### Screening crystals of three elements by refractive index

Using r2SCAN in the unnamed plane-wave code, we work through 11 crystals of three elements, one at a time, in search of a refractive index of 2.45 within 0.03.

Earlier calculations give the minimum direct gap of each candidate, as the following table lists.

```
candidate  structure  minimum direct gap (eV)
Si2GeN4        I-42d                    4.049
YAl3O6            R3                    5.892
HfSn3O8        P-42m                    2.480
ZrGeO4        I4_1/a                    4.726
AlCuSe2        I-42d                    1.500
Sc2InN3         Immm                    2.082
Al5Ga3N8          Pm                    3.781
GaPO4            I-4                    5.839
NaNbO3           R3m                    3.876
Zn2SeS         P-4m2                    2.166
Ca2MgO3        P-3m1                    5.176
```

Earlier results establish a rule that holds for crystals of three elements: as the minimum direct gap rises, the refractive index mostly falls. This rule steers the search.

The first candidate is Al5Ga3N8, and its refractive index comes out as 2.15. We continue with HfSn3O8, whose minimum direct gap is smaller at 2.480 eV, because the last result is too low. This yields 2.16. The result is too low. A smaller minimum direct gap points to AlCuSe2, with 1.500 eV, and the calculation gives 2.64. A straight line through the last two results crosses the target at a minimum direct gap near 1.888 eV. We therefore calculate Sc2InN3, whose minimum direct gap of 2.082 eV is closest, and get 2.90. The result for Sc2InN3 goes against the rule of thumb and away from the target, showing that the minimum direct gap does not settle the question alone. We continue with Zn2SeS, whose minimum direct gap is larger at 2.166 eV, because the last result is too high. This yields 2.43. This crystal meets the target of 2.45, and the search stops.